Calculations with LDA in the unnamed code are made for one candidate after another, to find which of 12 films with (100) faces has a work function of 3.91 eV within 0.08 eV.

Values of mean nearest-neighbour distance from prior calculations are available for all candidates:

| candidate | crystal structure | film | mean nearest-neighbour distance (Å) |
|---|---|---|---|
| TiIrO4(100) | Cmmm | 12.7 Å | 1.90 |
| Ti5WC6(100) | C2/m | 6.4 Å | 2.09 |
| TaNbN2(100) | Imm2 | 4.4 Å | 2.08 |
| ZrTi2Ta3Si6(100) | – | 10 Å, Zr at the surface | 2.55 |
| Ni4Si2GeSn(100) | – | 9 Å, Sn at the surface | 2.31 |
| TiVO4(100) | Cmmm | 12.8 Å | 1.82 |
| Ti3Ir3Se2O10(100) | – | 10 Å, Se at the surface | 2.00 |
| YIr2Si2(100) | I4/mmm | 8.0 Å | 2.47 |
| HfAl3(100) | I4/mmm | 5.9 Å | 2.78 |
| NiGe(100) | – | 8 Å, Ge at the surface | 2.32 |
| La3Sn7(100) | Cmmm | 6.8 Å | 3.15 |
| TiCoNiSi6(100) | I4mm | 3.6 Å | 2.31 |

The choice is guided by earlier results for films with (100) faces: in these, a larger mean nearest-neighbour distance mostly accompanies a smaller work function.

1. The search begins with ZrTi2Ta3Si6(100). Its work function is calculated as 4.11 eV.
2. The value lies above the target. The next candidate has a larger mean nearest-neighbour distance: HfAl3(100), at 2.78 Å, which gives 4.55 eV.
3. Contrary to expectation, the result for HfAl3(100) moved away from the target. This shows that the mean nearest-neighbour distance alone is not decisive. The search proceeds. Since the result is too high, La3Sn7(100) is chosen next for its larger mean nearest-neighbour distance of 3.15 Å. The result is 3.95 eV.

This crystal fulfils the requirement. No further candidates are examined.